For AlN (zinc blende), the ionisation energy depends on thickness of a film with (110) faces. Which value gives 5.859 eV, within 0.020 eV? r2SCAN+D3(BJ) calculations in GPAW 26.7.0 decide. The geometry was not relaxed here. That step used PBE beforehand. Each run must use one of the listed settings. These are 4.7, 7.8, 10.9 and 14 Å.

Run one is at 7.8 Å. It yields 5.685 eV. Too low, then. With one run, the direction is not yet clear. We try 14 Å next and get 5.847 eV. This is within the tolerance. The search ends.